I looked for a crystal among 9 crystals of space group F-43m that contain indium whose elastic constant C44 is 13 GPa to within 2 GPa, computing one at a time with SevenNet-l3i5 in SevenNet.

Previous calculations provide the formation energy for each candidate, listed below.

| candidate | formation energy (eV/atom) |
|---|---|
| Na2InPb | -0.159 |
| NbMnInCo | -0.073 |
| Na2AlIn | -0.031 |
| MgZnIn4O8 | -1.702 |
| ZnIn4CdO8 | -1.483 |
| BaSrTaInO6 | -2.655 |
| InCu2Au | -0.005 |
| In5CuSe8 | -0.472 |
| MgIn4CdO8 | -1.664 |

Going by past results for crystals of space group F-43m that contain indium, those with a higher formation energy mostly show a lower elastic constant C44, and the candidate is chosen accordingly. First up: BaSrTaInO6, giving 21 GPa. Too high. A higher formation energy should help, so MgZnIn4O8 (-1.702 eV/atom) comes next and yields 67 GPa. The result of MgZnIn4O8 moved away from the target, so the formation energy is only part of the picture. Since the value is too high, the next candidate is InCu2Au, whose formation energy is higher (-0.005 eV/atom). Result: 13 GPa. So this one matches 13 GPa, and the search ends here.